## Band gap of KAsO2 (Pbcm) as a function of biaxial strain in the (100) plane, and where it meets the target

At what biaxial strain in the (100) plane does the band gap of KAsO2 (Pbcm) come to 3.603 eV, within 0.010 eV? The runs below, done with PBEsol in VASP, answer this. Keep in mind that we can run it at -2, -1, 0, +1 and +2 %, and at no other setting.

The first setting tried was +2 %, and it gave 3.745 eV. The first run was at one end of the available settings, and its result came out too high. That leaves only the settings on one side, so the next run used +1 %, which gives 3.712 eV. A straight line through the last two runs reaches the target at about -2.3 %. The nearest setting available is -2 %, which gave 3.581 eV. Between -2 % and +1 % the result passes the target, so 0 % was next. It came out at 3.675 eV. Since the target falls between the results at -2 % and 0 %, I tried -1 %, which lies between them. The result was 3.634 eV. Neither -2 % nor -1 % gives a result within the tolerance, although they are neighbouring settings and 3.603 eV lies between their results. Of the two, -2 % comes closest, at 3.581 eV. Drawing a straight line between the two results puts the target at about -1.6 %.